**ZrHfN2F2 (P-4m2): finding the strain along [110] under uniaxial stress that gives a chosen minimum direct gap**

At what strain along [110] under uniaxial stress does the minimum direct gap of ZrHfN2F2 (P-4m2) reach 3.41 eV, within 0.03 eV? Calculations with PBE in GPAW answer this question. The settings open to calculation are 0, +1, +2 and +3 %.

The first run, at 0 %, gives 3.59 eV. With the first run at the edge of the range and its value too high, one side of the range is closed. The next run is at +1 %. Its value is 3.57 eV. A further step in the same direction is needed. The run at +2 % gives 3.46 eV. The target is still ahead. The next setting, +3 %, gives 3.33 eV. No available setting meets the target of 3.41 eV. The two neighbouring settings +2 % and +3 % give results on either side of it. Both miss the tolerance. The nearest result is that of +2 %, which gives 3.46 eV. Linear interpolation places the target at about +2.4 %.